The target is a density of 6.10 g/cm³ for NbSbO4 (Cmmm), within 0.02 g/cm³, and the setting to find is the pressure. The runs used LDA in the unnamed plane-wave code. The available settings for runs are 0, 4, 8 and 12 GPa, and no others.

Starting at 0 GPa gives 5.94 g/cm³.

The value so far is too low. Since pressure raises the density, the next run was 8 GPa, which gave 6.23 g/cm³.

A straight line through the last two runs reaches the target at about 4.4 GPa. The nearest available setting is 4 GPa, which gives 6.09 g/cm³.

The result is within the tolerance. The search is finished after three runs.